At which biaxial strain in the (010) plane does the density of YTlSeO (Pmm2) hit 5.48 g/cm³, within 0.01 g/cm³? We find out by running PBE calculations in VASP. Keep in mind that the calculations can only be done at -0.8, 0, +0.8 and +1.6 %.

First up is 0 %, giving 5.44 g/cm³.

So far the result is too low. We know that stretching a crystal usually lowers its density, so that points to -0.8 % as the next setting. It gives 5.48 g/cm³.

That result is within the tolerance, which wraps up the search after two runs.